Workflow record: band gap of AlN (rock salt) controlled by thickness of a film with (110) faces

At which thickness of a film with (110) faces would the band gap of AlN (rock salt) come to 1.245 eV, within 0.006 eV? This was determined by PBE calculations in Quantum ESPRESSO. Structural relaxation had been done earlier with PBEsol, and those structures were used as input. The workflow allowed runs at 4.3, 10, 15.7 and 21.5 Å and at no other settings.

The first run, at 21.5 Å, gave 1.259 eV. A value that was too high came from the first run, which had used the setting at the end of the range. The search therefore continued with 15.7 Å on the only side left, and this run gave 1.244 eV. The tolerance was met at this point, and the search ended.